Calculations with MACE-MPA-0, performed in MACE, are used to locate the pressure at which TiTaRu2 (P4/mmm) has a lattice parameter a of 3.050 Å, within 0.001 Å. Calculations are available only at the following settings: 0, 2, 4 and 8 GPa.

The search begins at 0 GPa, where the result is 3.076 Å. It is well established that pressure usually shortens the lattice parameters. As the current result was too high, the setting 2 GPa was the sensible next choice, and it returned 3.069 Å. A linear estimate from the two most recent results points to roughly 7.4 GPa. The closest setting that can be used is 8 GPa, and it yields 3.049 Å. With this result inside the tolerance, the search is complete after three runs.